Which biaxial strain in the (100) plane brings the density of NiPdSi2 (Pmn2_1) to 6.769 g/cm³, within 0.009 g/cm³? The answer is sought with PBE in VASP 6.6.1. Calculations are available only at the following settings: -3, -2, -1 and 0 %.

A first calculation at 0 % yields 6.700 g/cm³.
The value so far is too low. Since stretching a crystal usually lowers its density, the next run moves to -1 %, which gives 6.748 g/cm³.
The last step did not go far enough. At -2 % the result is 6.794 g/cm³.
No available setting reaches the tolerance. The results for -2 % and -1 %, which are neighbours, lie on either side of the target of 6.769 g/cm³. Choosing the closer one gives -1 % with 6.748 g/cm³. On a straight line between them the target lies at about -1.5 %.

The runs described above are gathered here, with the earliest first.

```
strain (%)	density (g/cm³)
0	6.700
-1	6.748
-2	6.794
```